Target maximum atomic spin moment search across films that contain boron

Goal: find which of 12 films that contain boron has a maximum atomic spin moment of 1.15 μB, within 0.06 μB. We calculate the maximum atomic spin moment one candidate at a time with r2SCAN in VASP 6.6.1. Before these calculations, another method, PBEsol, relaxes the crystal structures. Below, the table gives each candidate with its density of states near the Fermi level from earlier calculations.

| candidate | crystal structure | film | DOS within 0.2 eV of the Fermi level (states/eV per atom) |
|---|---|---|---|
| Fe4B3(001) | C2/c | 11.1 Å | 0.49 |
| FeNiB(110) | Fmmm | 3.6 Å | 0.66 |
| MnB(001) | Pnma | 6.1 Å | 0.58 |
| AlFe2B2(100) | Cmmm | 5.8 Å | 0.54 |
| FeB(001) | Pnma | 5.9 Å | 0.39 |
| Fe3NiB4(001) | – | 8 Å, Ni at the surface | 0.39 |
| Fe2MoB4(001) | Immm | 12.5 Å | 0.36 |
| FeB4(001) | Pnnm | 6.0 Å | 0.19 |
| CrB2(11-20) | P6/mmm | 7.4 Å | 0.46 |
| Cr3W2B10(11-20) | – | 7 Å, W at the surface | 0.36 |
| FeNiB2(010) | Pmc2_1 | 3.9 Å | 0.41 |
| Mn2B(100) | I4/mcm | 10.0 Å | 0.77 |

Among films that contain boron, a higher density of states near the Fermi level mostly goes with a larger maximum atomic spin moment, according to earlier results. The search uses this to pick candidates.

Starting candidate Fe3NiB4(001). Result: 2.15 μB. Since the value is too high, we try FeB4(001), which has a lower density of states near the Fermi level (0.19 states/eV per atom). Result: 1.11 μB. That matches 1.15 μB, and the search ends with this crystal after two runs.